Finding the biaxial strain in the (111) plane that gives Ti2FeS4 (spinel) the wanted mean nearest-neighbour distance

Here the target is a mean nearest-neighbour distance of 2.282 Å for Ti2FeS4 (spinel), within 0.003 Å, and the quantity we vary is the biaxial strain in the (111) plane. Calculations are done with PET-OMat-S in UPET 0.3.1. Keep in mind that calculations are available only at -1.5, 0, +1.5 and +3 %, so the answer has to be one of these settings.

At 0 %, the first calculation yields 2.299 Å. So far the result is too high. Recall that stretching a crystal usually moves its atoms apart. Following that, we try -1.5 % next and obtain 2.283 Å. This meets the target of 2.282 Å within the tolerance, so no further runs are needed.